Task: among 13 films that contain arsenic, find one with an electron affinity of 4.435 eV to within 0.030 eV. Candidates are calculated one after another with HSEsol in VASP. The crystal structures were relaxed beforehand with PBEsol.

For a start, here is the band gap of each candidate from earlier calculations.

| candidate | crystal structure | film | band gap (eV) |
|---|---|---|---|
| Ga2BiAs(110) | – | 9 Å, As at the surface | 0.4 |
| GaInAs2(100) | Pmn2_1 | 8.3 Å | 1.7 |
| PaSbAs(100) | – | 9 Å, As at the surface | 0.4 |
| Sr2Zn2AsPF2(100) | – | 8 Å, P at the surface | 1.8 |
| ScAlAsP(100) | Pmn2_1 | 6.1 Å | 1.5 |
| Al3Ga2As3P2(100) | Imm2 | 7.9 Å | 1.7 |
| In3SbAsP(11-20) | P3m1 | 8.7 Å | 1.5 |
| GaIn2As3(11-20) | P3m1 | 8.4 Å | 1.6 |
| In3As2P(11-20) | P3m1 | 8.5 Å | 1.6 |
| TaAs(100) | I4_1md | 3.4 Å | 0.4 |
| RhAsTe(001) | P2_13 | 6.2 Å | 0.8 |
| Al3SbAs2(010) | Imm2 | 18.6 Å | 1.1 |
| Cd2Ge2BiAs3(110) | – | 8 Å, Bi at the surface | 0.8 |

Among films that contain arsenic, a larger band gap mostly goes with a smaller electron affinity in earlier results. We use that to guide the choice.

We started with TaAs(100). Its electron affinity comes out at 4.747 eV. Since the value exceeds the target, the next candidate is RhAsTe(001), whose band gap is larger at 0.8 eV. Its result is 4.454 eV. So this crystal is the one the search was after. Done after two runs.